rev-vdW-DF2 calculations in VASP are used to find the biaxial strain in the (010) plane that gives VWMo2S8 (Imm2) a density of 5.535 g/cm³. A result within 0.020 g/cm³ counts as a match. Only -3.6, -2.4, -1.2 and 0 % can be used as settings.

Starting at 0 % gives a value of 5.365 g/cm³.

So far the result is too low. Since stretching a crystal usually lowers its density, the search moves to -2.4 %. The value there is 5.577 g/cm³.

Since the target falls between the values at -2.4 % and 0 %, the next setting is -1.2 %. It gives 5.470 g/cm³.

The search ends without a match. The target of 5.535 g/cm³ falls between the results for the neighbouring settings -2.4 % and -1.2 %. Neither result is within the tolerance. The best is -2.4 %, with 5.577 g/cm³. A straight line between them would reach the target at about -1.9 %.